Which biaxial strain in the (010) plane gives Cd3TeSe2 (Cmc2_1) a mean nearest-neighbour distance of 2.691 Å, to within 0.002 Å? Runs with SevenNet-l3i5+D3(BJ) in SevenNet settle the question. For this task, you pick your runs from -2, -1, 0, +1 and +2 % and from nothing else.

The first run, at -2 %, gives 2.664 Å. So far the result is too low. We know that stretching a crystal usually moves its atoms apart. This tells us which side to search, and the next run uses -1 %, which gives 2.673 Å. Drawing a straight line through the last two results puts the target near +1.0 %. The run at +1 %, the nearest setting, gives 2.691 Å. This lies within the tolerance, so the search stops.